I want to know at what biaxial strain in the (11-20) plane the volume per atom of AlSb (wurtzite) comes to 30.02 Å³, within 0.03 Å³, and I determine this from PET-OMat-S calculations run in UPET. My runs are limited to -0.5, 0, +0.5 and +1 %.

My first setting was 0 %, which gives 30.23 Å³. Status: the value is too high. From physics, stretching a crystal usually gives it more volume. I therefore ran -0.5 % next, which returned 30.02 Å³. This meets the target: at -0.5 % the result is 30.02 Å³. The search took two runs.